This section looks for the strain along [0001] under uniaxial stress at which the density of HfTa5C6 (P-3m1) comes to 14.251 g/cm³ (to within 0.020 g/cm³). The calculations use PBEsol in VASP. A run may be requested at -2.4, -1.2, 0, +1.2 and +2.4 %, but not at any other setting.

The search starts at +2.4 %. The result there is 14.177 g/cm³. As things stand the result is too low. We know that stretching a crystal usually lowers its density, and this points towards +1.2 %. That setting gives 14.258 g/cm³. That is close enough to the target to count, and the search ends here. If we interpolate between the runs, the value of exactly 14.251 g/cm³ corresponds to about +1.30 %.